We determine the thickness of a film with (110) faces at which BN (zinc blende) has a minimum direct gap of 4.57 eV. The tolerance is 0.02 eV. Calculations use HSE06@PBE as implemented in GPAW. The crystal structures were relaxed beforehand with PBEsol. Calculations are available only at 3.8, 8.9, 14 and 19.1 Å.

We start at 8.9 Å. This gives 4.23 eV. The first value is too low. To learn which way to move, we run at 14 Å. This gives 4.53 eV.

The last step went the right way but not far enough. We continue to 19.1 Å. It gives 4.57 eV. With this result inside the tolerance, the search stops.